Selecting from crystals that contain tantalum by maximum zone-centre phonon frequency without LO shift

Which of 12 crystals that contain tantalum has a maximum zone-centre phonon frequency without LO shift of 653.4 cm⁻¹? A deviation of up to 20.0 cm⁻¹ is accepted. The maximum zone-centre phonon frequency without LO shift is computed with PET-MAD-S 1.6 in UPET 0.3.1, for one crystal after another.

Each candidate has a volume per atom from earlier calculations. These values are collected in the following table.

```
candidate          volume per atom (Å³)
TiTaSi2 (Cmmm)                     15.2
Ti3Ta5C4 (P3m1)                    13.4
TiTaSi2 (Pmm2)                     15.2
Ta3NbC4 (I4/mmm)                   11.1
Ta2WCN2 (P3m1)                     10.7
Sc2TaSbN4 (P-6m2)                  11.8
ZrTaNb2N4 (P-6m2)                  11.0
Ta2NbWO8 (P2/m)                    11.6
Ti3TaC4 (Pm-3m)                    10.5
Ta5NbC3 (Cm)                       13.9
Ta2VW3 (Cmmm)                      16.2
TaNbSb2 (Imm2)                     21.4
```

Earlier results for crystals that contain tantalum show that those with a larger volume per atom mostly have a lower maximum zone-centre phonon frequency without LO shift. This guides the choice of candidates.

The search starts with ZrTaNb2N4. The result is 682.2 cm⁻¹. The value exceeds the target. A crystal with a larger volume per atom is chosen next: Sc2TaSbN4, at 11.8 Å³. It gives 678.5 cm⁻¹. A linear estimate from the last two results points to a volume per atom of about 17.2 Å³. The closest remaining candidate is Ta2VW3, with 16.2 Å³. Its result is 245.6 cm⁻¹. The value falls short of the target. A crystal with a smaller volume per atom is chosen next: Ti3Ta5C4, at 13.4 Å³. It gives 653.5 cm⁻¹. This crystal is the one that was looked for. The search ends here.